A target mean nearest-neighbour distance among crystals that contain bismuth

We search 12 crystals that contain bismuth for a mean nearest-neighbour distance of 2.012 Å within 0.050 Å, calculating each candidate separately with PET-OMAD-S in UPET 0.3.1. Below, we list the mean atomic mass that is already known for each candidate.

| candidate | structure | mean atomic mass (u) |
|---|---|---|
| K2TlBiCl6 | Fm-3m | 70.43 |
| NaZrTiBiO6 | Cm | 46.71 |
| GaTl5Bi6 | I4/mmm | 195.46 |
| SrZrPd2Bi2 | R3m | 134.94 |
| BaBi3 | Cu3Au type | 191.07 |
| InAuBi | half-Heusler | 173.59 |
| AuPd2Bi | Heusler | 154.70 |
| ZnPd2Bi | Heusler | 121.80 |
| CaCd2BiAs | P3m1 | 109.76 |
| Ga2InBiSb2 | P3m1 | 117.79 |
| CsBiTe2 | R-3m | 149.27 |
| AlGa2Bi2N5 | I-4m2 | 65.44 |

Earlier results for crystals that contain bismuth show that those with a higher mean atomic mass mostly have a larger mean nearest-neighbour distance. This guides the choice among the candidates.

We start with K2TlBiCl6, whose mean nearest-neighbour distance comes out as 2.969 Å. Since the value is too high, we move to a lower mean atomic mass and calculate NaZrTiBiO6 (46.71 u), which yields 1.964 Å. That matches the target of 2.012 Å within the tolerance, and the search ends after two runs.